For TaW2MoN4 (Amm2), the lattice parameter a should reach 2.8458 Å, within 0.0010 Å. The share of N replaced by C needed is found with PBEsol in Quantum ESPRESSO 7.5. The choice is limited to 0, 8.33, 12.5 and 25 %, since runs are possible only there.

At 8.33 %, the first run gives 2.8500 Å. The value is too high. With one run the direction is unknown, so a second is made at 25 %, giving 2.8319 Å.

The last two runs, joined by a straight line, point to about 12.2 %. At 12.5 %, the nearest available setting, the value is 2.8455 Å. The search therefore ends, since the result is within the tolerance.

The following table gives every run in the sequence in which it was carried out.

```
share replaced (%)   a (Å)
8.33                2.8500
25                  2.8319
12.5                2.8455
```